Problem: among 10 crystals that contain sulfur, find one with a minimum direct gap within 0.090 eV of 2.723 eV. Method: WC, in PySCF, calculating one candidate after another. These calculations start from structures that had already been relaxed with PBEsol. The table below lists the candidates with their mean atomic mass, which is already known.

| candidate | mean atomic mass (u) |
|---|---|
| Cs2HfS3 (P2_1/m) | 90.1 |
| CdZnS2 (P-4m2) | 60.5 |
| BaS3 (P-42_1m) | 58.4 |
| In4SeS3 (Pm) | 79.3 |
| CdS (wurtzite) | 72.2 |
| BaSO3 (P2_1/m) | 43.5 |
| Pb3TeSeS (P3m1) | 143.4 |
| Cd2SeS (P-4m2) | 84.0 |
| Zn2CdS3 (P3m1) | 56.6 |
| Tl3SbS3 (R3m) | 118.7 |

We can be guided by a trend seen before in crystals that contain sulfur: those with a higher mean atomic mass mostly have a smaller minimum direct gap.

Starting with In4SeS3, we find a minimum direct gap of 1.302 eV. This is too low, so we turn to a crystal with a lower mean atomic mass: BaSO3, with 43.5 u. It gives 4.245 eV. The linear estimate from the last two results is a mean atomic mass of about 62.0 u. We take CdZnS2, whose mean atomic mass of 60.5 u is nearest, and obtain 1.302 eV. Drawing a straight line through the last two points, we expect the target near a mean atomic mass of 52.3 u. The closest remaining candidate is Zn2CdS3, at 56.6 u, which yields 1.339 eV. After four runs, the search ends without finding the crystal. The rule we followed and the values already computed point to a mean atomic mass somewhere between 43.5 u and 56.6 u. None of the remaining candidates lies in that window. Of all the results, that of Zn2CdS3 came closest, at 1.339 eV.